Here the aim is to find, among 12 crystals with the cubic perovskite structure, one with a band gap of 3.42 eV, within 0.20 eV. The calculations use HSE06 in VASP and cover one candidate at a time. These calculations start from structures relaxed with r2SCAN.

For each candidate, the known mean atomic mass is listed below.

| candidate | mean atomic mass (u) |
|---|---|
| RbTaO3 | 63 |
| NaNbO3 | 33 |
| BaAgF3 | 60 |
| SrHfO3 | 63 |
| CsPbBr3 | 116 |
| BaPbO3 | 79 |
| CsCdBr3 | 97 |
| CaSnO3 | 41 |
| TiPbSe3 | 98 |
| CsCdCl3 | 70 |
| KNiF3 | 31 |
| LiNbO3 | 30 |

Earlier work on crystals with the cubic perovskite structure gives a rule. A higher mean atomic mass mostly means a smaller band gap. The search follows this rule.

CsCdBr3 is the first candidate. Its band gap is 1.91 eV.

This is too low. So the next candidate should have a lower mean atomic mass. It is CsCdCl3, with a mean atomic mass of 70 u. It gives 3.13 eV.

The result is too low. The next candidate is RbTaO3, with a lower mean atomic mass of 63 u. It gives 3.35 eV.

This is the crystal that was looked for. The search ends here.